The target is a maximum zone-centre phonon frequency without LO shift of 1334.40 cm⁻¹ with a tolerance of 40.00 cm⁻¹, among 12 crystals of four elements. Calculations use vdW-DF-cx in SIESTA, one candidate at a time.

The table lists the mean nearest-neighbour distance of each candidate, taken from earlier calculations.

```
candidate    structure  mean nearest-neighbour distance (Å)
KNaAl2Te4         I422                                2.876
AlInSbAs          Pmm2                                2.602
LiMgPdSn         F-43m                                2.814
CdSnPbH2          P3m1                                2.033
InCuAgIr          Pmmm                                2.747
ScInSiS           P3m1                                2.576
MgZnTeSe           R3m                                2.538
Cu4BN2Cl        P4/mmm                                1.881
Ga3InTe2Se2       P3m1                                2.594
AlCuNCl            R3m                                2.031
ScGaCu2O4        P-3m1                                1.901
AlAgPCl            R3m                                2.560
```

Earlier calculations on crystals of four elements show mean nearest-neighbour distances and maximum zone-centre phonon frequencies without LO shift mostly moving in opposite directions: a larger mean nearest-neighbour distance tends to come with a lower maximum zone-centre phonon frequency without LO shift. The search relies on this.

KNaAl2Te4 is calculated first and gives 340.71 cm⁻¹.

The value is too low. Moving to a smaller mean nearest-neighbour distance, we take AlCuNCl, whose mean nearest-neighbour distance is 2.031 Å, and obtain 723.22 cm⁻¹.

The last result is below the target, so Cu4BN2Cl follows, whose mean nearest-neighbour distance of 1.881 Å is smaller. It yields 1340.93 cm⁻¹.

This crystal is the one that was looked for, so the search ends after three runs.